Screening of crystals of space group R3 for a target minimum direct gap

Calculations with PBEsol in VASP 6.6.1 were run one candidate at a time to find which of 11 crystals of space group R3 gives a minimum direct gap of 1.818 eV within 0.090 eV. Earlier calculations had given the following values of volume per atom for the candidates.

| candidate | volume per atom (Å³) |
|---|---|
| ZnCdGeSnO6 | 11.45 |
| K6NbPSe8 | 30.72 |
| Li2TaVS6 | 17.61 |
| VBe2BO6 | 8.71 |
| Li7NbO6 | 9.15 |
| Li2ZrMoO6 | 10.66 |
| ZnCdSi2S6 | 18.44 |
| ScAl5N6 | 10.99 |
| Li2NbPO6 | 9.48 |
| Mg2Ge2N3Cl3 | 15.06 |
| MgZrCdGeO6 | 11.15 |

Previous results for crystals of space group R3 had shown that a larger volume per atom was mostly accompanied by a smaller minimum direct gap, and the next pick was based on this.

Run one was done for VBe2BO6 and gave 3.028 eV.

Since the value exceeded the target, Mg2Ge2N3Cl3 was chosen for its larger volume per atom of 15.06 Å³. The result was 1.843 eV.

This crystal matched the requirement, and the search ended after two runs.